Reaching a target density in WTe2 (P6_3/mmc) by adjusting the share of Te replaced by Se

Which share of Te replaced by Se gives WTe2 (P6_3/mmc) a density of 9.833 g/cm³, within 0.020 g/cm³? Calculations with LDA, carried out in SIESTA, settle this. The accessible settings are limited to 0, 25, 50, 75 and 100 %.

The initial run is made at 25 % and gives 9.908 g/cm³.

Since the value is too high and one run gives no trend, a further run follows at 50 %. It gives 9.841 g/cm³.

This meets the target of 9.833 g/cm³ within the tolerance. Two runs were needed in total.